Finding the biaxial strain in the (100) plane that gives MnCu2Sn (Cmcm) a chosen density

For MnCu2Sn (Cmcm), which biaxial strain in the (100) plane gives a density of 8.392 g/cm³, within 0.008 g/cm³? We answer this with calculations in UPET, using PET-OMat-S. The choice of settings is limited to -2.25, -1.5, -0.75 and 0 %, and no further values can be calculated.

The search starts at 0 %. The result there is 8.334 g/cm³. The current value is too low. It is known that stretching a crystal usually lowers its density, so the appropriate next step is -1.5 %, for which the value is 8.437 g/cm³. From the last two runs, a linear estimate places the target near -0.84 %. The run at -0.75 %, the nearest available, yields 8.387 g/cm³. Since this is close enough to 8.392 g/cm³, the search ends at this point.